To find which of 12 crystals of three elements reaches a density of 13.7 g/cm³ within 0.3 g/cm³, calculations with MACE-MPA-0 in MACE are made candidate by candidate.

Already known for each candidate is the mean atomic mass, given in the following table.

```
candidate  structure  mean atomic mass (u)
Mg4Zn3O7        C2/m                 28.95
MgAlAu2     P6_3/mmc                111.31
Ni2AuPb      Heusler                130.39
In2CoNi       P4/mmm                 86.82
Rb3NbO8        I-42m                 39.78
Pt3Te2Se4       C2/m                128.48
BeSnSe2         R-3m                 71.42
Si4SnC            Cm                 40.51
Al2CoNi         P4mm                 42.90
Zr3HfSe8        R-3m                 90.33
LuIn3O6           Cm                 61.54
Cs3PtF5       P4/mbm                 76.53
```

Among crystals of three elements, a higher mean atomic mass has mostly gone with a higher density in earlier results, and this guides the search. To begin with, Rb3NbO8 is calculated and yields 3.7 g/cm³. With the result below the target, Pt3Te2Se4 is chosen for its higher mean atomic mass of 128.48 u. It gives 8.9 g/cm³. Too low a result calls for a higher mean atomic mass, and Ni2AuPb, with 130.39 u, gives 13.7 g/cm³. Since this is within the tolerance of the target value, this crystal is the one that was looked for, found after three runs.